Task: find the biaxial strain in the (111) plane that brings the volume per atom of ThB12 (Fm-3m) to 8.266 Å³ (tolerance 0.030 Å³). Method: r2SCAN, program: the unnamed code. The calculations are restricted to the settings -1.2, 0, +1.2 and +2.4 %.

First run: 0 %, result 8.436 Å³. The value so far is too high. Since stretching a crystal usually gives it more volume, the next run uses -1.2 %. It gives 8.259 Å³. The deviation from the target 8.266 Å³ is within the tolerance. The search ends here. Interpolation places exactly 8.266 Å³ at roughly -1.15 %.